We want to find the biaxial strain in the (110) plane at which the density of YTaCu2Si4 (P4mm) comes to 6.66 g/cm³, to within 0.01 g/cm³, using PBEsol calculations in GPAW. The available settings are 0, +0.8, +1.6 and +2.4 %, and any answer must come from this list.

The search begins at 0 %, with a result of 6.82 g/cm³. Our current value was too high. Physics helps here: stretching a crystal usually lowers its density. That fixes the side of the next setting, +1.6 %, and the run there gave 6.66 g/cm³. This lies close enough to the target value of 6.66 g/cm³, so no further runs are needed.